Which of 12 crystals that contain aluminium has an estimated Vickers hardness of 5.21 GPa, within 0.10 GPa? The estimated Vickers hardness is calculated for one candidate at a time. The calculations use MACE-MPA-0 in MACE.

We start from known values. Earlier calculations give the formation energy of all candidates, listed here.

| candidate | structure | formation energy (eV/atom) |
|---|---|---|
| AlGaIn3As2P3 | Pm | -0.299 |
| AlGa2In3Sb6 | Cm | -0.133 |
| AlIn3P3N | P3m1 | -0.178 |
| Al3GaSb2As2 | Amm2 | -0.279 |
| AlGa2As2P | Pm | -0.426 |
| AlIn3As3N | P3m1 | -0.113 |
| GaAlP2 | P3m1 | -0.526 |
| AlGa2InSb4 | Pm | -0.149 |
| Al3BSb2As2 | Amm2 | -0.042 |
| AlGa3In4P8 | P3m1 | -0.328 |
| AlIn3Sb3N | P3m1 | 0.123 |
| AlGa3P2N2 | Cmm2 | -0.390 |

Earlier results for crystals that contain aluminium show a trend. Those with a higher formation energy mostly have a lower estimated Vickers hardness. This guides the choice.

First comes AlGa2InSb4. Its result is 3.51 GPa. The value falls short. So the search moves to a lower formation energy. Next is AlGa3In4P8, with -0.328 eV/atom. It yields 5.21 GPa. This is the crystal we were looking for.